### Biaxial strain in the (110) plane as a control on the density of Mg2NF (I4_1/amd)

At which biaxial strain in the (110) plane does the density of Mg2NF (I4_1/amd) come to 3.094 g/cm³, within 0.010 g/cm³? We answer this with PBEsol calculations in SIESTA 5.4.2. Runs are available at -2, -1, 0, +1 and +2 % and at no other setting.

We start at 0 % and obtain 3.041 g/cm³. The value so far is too low. Since stretching a crystal usually lowers its density, the search moves to −1 %, which gives 3.091 g/cm³. The value is close enough to the target, so the search concludes after two runs.